Search over biaxial strain in the (0001) plane for a prescribed effective hole mass of SnS2 (CdI2 type)

This section describes a search for the biaxial strain in the (0001) plane that brings the effective hole mass of SnS2 (CdI2 type) to 0.85 mₑ, within 0.01 mₑ. All runs use LDA (VWN) in FLEUR MaX-R8.1. The crystal structures used in these calculations had previously been relaxed with PBE+D3(BJ). The set of admissible settings is restricted to -1, -0.5, 0, +0.5 and +1 %.

A first calculation is carried out at 0 %. It gives 0.62 mₑ. Being below the target, this result calls for a second run to show the direction of change. At +0.5 %, the value is 0.60 mₑ.

The change moved away from the target. The search therefore turns to the opposite side, at -0.5 %, which gives 0.85 mₑ. The result at -0.5 %, 0.85 mₑ, lies within the tolerance, and the search ends after three runs.